Using pressure to adjust the density of Zn3CdTe2Se2 (Pm)

Calculations with r2SCAN+D4 in VASP are used to answer one question: at which pressure does Zn3CdTe2Se2 (Pm) reach a density of 5.674 g/cm³, within 0.008 g/cm³? Only a fixed set of settings can be run: 0, 0.5, 1 and 1.5 GPa.

The first run, at 0 GPa, gives 5.615 g/cm³.

Here the result is too low. Since pressure raises the density, we can tell where to look rather than guess. The next run uses 1 GPa, and it yields 5.718 g/cm³.

From the last two points, a straight line predicts the target at roughly 0.57 GPa. At 0.5 GPa, the nearest available setting, we get 5.671 g/cm³.

This meets the target of 5.674 g/cm³ within the tolerance. The search took three runs.